**Screening crystals of space group P-6m2 that contain antimony by formation energy**

We want a crystal with a formation energy of -0.51 eV/atom, to within 0.04 eV/atom, from a list of 9 crystals of space group P-6m2 that contain antimony. The calculations, with r2SCAN in the unnamed code, go one candidate at a time. Here is the volume per atom for each candidate, as found in earlier calculations.

| candidate | volume per atom (Å³) |
|---|---|
| La2BeSb2S | 34.86 |
| BaPtSb | 29.84 |
| BaSb | 43.74 |
| TaSbS2 | 20.87 |
| InAu2Sb | 22.88 |
| La2BeSb2Se | 36.37 |
| Al4SbPS3 | 20.69 |
| La2BeSb2Te | 39.00 |
| Mo2SbAs | 17.84 |

Among crystals of space group P-6m2 that contain antimony, a larger volume per atom has mostly gone together with a lower formation energy in earlier results, and the search makes use of this.

For TaSbS2, tried first, the formation energy is -0.85 eV/atom.

The result is below the target. Turning to a crystal with a smaller volume per atom, we pick Mo2SbAs (17.84 Å³) and get 0.00 eV/atom.

A straight line through the last two results puts the target at a volume per atom of about 19.66 Å³. Of the candidates left, Al4SbPS3 comes nearest (20.69 Å³), and it gives -0.43 eV/atom.

No crystal turns up at the end of this search. What the calculations have shown, combined with the rule used to pick candidates, is that the right volume per atom should fall between 20.69 Å³ and 20.87 Å³. None of the candidates still untested has a value in that interval. Among the three runs carried out, Al4SbPS3 came nearest, at -0.43 eV/atom.